The question was at which biaxial strain in the (001) plane the density of Sc2TaVO8 (I-4) reaches 6.051 g/cm³, within 0.010 g/cm³. We answered it with PBEsol calculations in the unnamed code. Calculations could be set up at -3, -2, -1 and 0 % and at no other settings.

We started at -1 %, which gave 5.980 g/cm³.

Because stretching a crystal usually lowers its density and the last result was too low, the next setting followed directly: -2 %. Its run gave 6.053 g/cm³. This was close enough to 6.051 g/cm³, which ended the search after two runs.